We looked for the thickness of a hydrogen-capped film with (0001) faces at which the band gap of C (P6_3/mmc) comes to 2.62 eV, give or take 0.01 eV. All runs were done with PBEsol in VASP. The available runs cover 6.2, 8.3, 10.4 and 12.5 Å, and nothing in between or beyond.

We start at 12.5 Å, which gives 2.42 eV. At the end of the range, the first run gave a value that is too low. That leaves settings on one side only. Next is 10.4 Å, which gives 2.47 eV. The last step went the right way but not far enough, so the next run goes further, to 8.3 Å. It gives 2.53 eV. The direction was right, the distance not yet. The next run, at 6.2 Å, gives 2.62 eV. That counts as a match for the target, and the search ends here after four runs.